For Sc (hcp), the pressure depends on the uniaxial strain along z. Runs with PBEsol in the unnamed plane-wave code find the uniaxial strain along z that gives 1.5 GPa, within 0.1 GPa. The choice of setting is limited to -3, -2.5, -2, -1.5, -1, -0.5, +0.5, +1, +1.5, +2, +2.5 and +3 %.

The search starts at +2.5 %. The result is −1.3 GPa. The value so far is too low. Since stretching a crystal lowers the pressure in it, the next setting is +0.5 %. It gives −0.3 GPa. The last two runs define a straight line. It meets the target near −3.10 %. The closest setting is −3 %, which gives 1.8 GPa. A linear estimate from the last two runs gives about −2.50 %. The run is made at −2.5 %, the nearest setting. Result: 1.5 GPa. The result is close enough to the target. No further run is needed.